The aim was to find, among 11 crystals of three elements, a crystal with a minimum direct gap of 2.604 eV within 0.050 eV. Calculations used HSE06 in the unnamed code, one candidate after another. Before these calculations, the structures were relaxed with rVV10.

The known mean atomic mass of every candidate is listed below.

| candidate | structure | mean atomic mass (u) |
|---|---|---|
| Sc2Ge2Se5 | P-3m1 | 70 |
| MgCdS2 | P-6m2 | 50 |
| In2SiS3 | P-1 | 59 |
| CrMo3O12 | Pm | 33 |
| ZnGeO2 | P2_1/m | 43 |
| ZnPbO2 | Pmma | 76 |
| BePbS2 | P-6m2 | 70 |
| GeSn3O4 | Cm | 62 |
| ZrSn3S8 | P-3m1 | 59 |
| BSbN2 | C2/m | 40 |
| Sc2SnTe4 | R-3m | 103 |

Earlier results for crystals of three elements show that those with a higher mean atomic mass mostly have a smaller minimum direct gap. We used this to guide the choice.

1. The first candidate is BSbN2. Its minimum direct gap is 1.436 eV.
2. To raise the result, we chose CrMo3O12, whose mean atomic mass is lower (33 u). This gives 2.607 eV.

This is the crystal that was sought.